At which biaxial strain in the (11-20) plane does the minimum direct gap of ScInO3 (P3m1) come to 2.291 eV, within 0.010 eV? I settle this with PBEsol calculations in GPAW 26.7.0. The set of settings I can compute is fixed to -2.4, -1.2, 0, +1.2 and +2.4 %, and no other setting can be checked.

At 0 %, the first calculation yields 2.228 eV.

The value is too low, but I do not yet know the direction. At -1.2 %, I obtain 2.285 eV.

This is close enough to 2.291 eV, so no further run is needed.